## Search over pressure for a set lattice parameter c in Sb3AsTe3Se3 (Cm)

Runs with PBE+D3(BJ) in SIESTA are used to pin down the pressure at which the lattice parameter c of Sb3AsTe3Se3 (Cm) equals 9.1535 Å, to within 0.0300 Å. We can run at 0, 2, 4 and 6 GPa and at no other settings.

First run at 0 GPa: 9.7041 Å. Because pressure usually shortens the lattice parameters, and the current value is too high, 4 GPa is the setting to try next. It gives 9.1699 Å. This meets the target of 9.1535 Å to within the tolerance, and the search ends.